For PbO (P4/nmm), the aim is to locate the pressure at which the minimum direct gap equals 1.82 eV within 0.01 eV. The runs below were done with PBEsol in the unnamed plane-wave code. Calculations for this entry are available only at -2, -1, 0, 0.3, 0.7, 1.5, 3, 5, 7.5 and 10 GPa.

At 0 GPa, the starting point, the calculation yields 1.97 eV.
The value is too high so far, and with a single data point the direction is not yet known. The second run, at −2 GPa, comes out at 2.19 eV.
Taking a straight line through the previous two runs, the target falls at about 1.36 GPa, and the closest setting that can be used, 1.5 GPa, produces 1.85 eV.
Still short of the target after a step in the right direction, the next run goes on to 3 GPa and gives 1.78 eV.
No available setting reaches the target of 1.82 eV within the tolerance. It falls between the results of the neighbours 1.5 GPa and 3 GPa, of which 1.5 GPa, with 1.85 eV, is the closer. Joining the two results with a straight line puts the target at approximately 2.14 GPa.

For reference, every run mentioned so far appears below, in the sequence in which it was performed.

```
pressure (GPa)  minimum direct gap (eV)
0                                  1.97
−2                                 2.19
1.5                                1.85
3                                  1.78
```